# Screening sheets that contain zirconium for a target minimum direct gap

This entry searches 10 sheets that contain zirconium for one with a minimum direct gap of 0.87 eV, within 0.03 eV. Each candidate is calculated in turn with PBE+D3(BJ) in the unnamed code.

The mean nearest-neighbour distance of each candidate comes from earlier calculations and is collected in the following table.

```
candidate             form  mean nearest-neighbour distance (Å)
ZrSe3         single layer                               2.5577
ZrSeS             2 layers                               2.6006
Zr3HfS8       single layer                               2.5520
ZrSnS4            3 layers                               2.5566
ZrGeTe4       single layer                               2.7411
Zr2TiSnN4Cl4      2 layers                               2.2015
ZrHf2Te2S4        2 layers                               2.6111
ZrHf2S6       single layer                               2.5462
ZrHfS4            3 layers                               2.5442
Zr3TiSe8          2 layers                               2.5606
```

For sheets that contain zirconium, earlier results point to a simple pattern: the mean nearest-neighbour distance and the minimum direct gap tend to move in opposite directions. A larger mean nearest-neighbour distance mostly means a smaller minimum direct gap, and the choice follows from that. Starting with ZrSe3, the calculation gives 0.52 eV. Since the result is below the target, a crystal with a smaller mean nearest-neighbour distance comes next. ZrHf2S6, at 2.5462 Å, gives 1.24 eV. To bring the value down, a crystal with a larger mean nearest-neighbour distance is needed. ZrSnS4, with a mean nearest-neighbour distance of 2.5566 Å, gives 0.89 eV. This is the crystal that was being looked for, so the search ends here.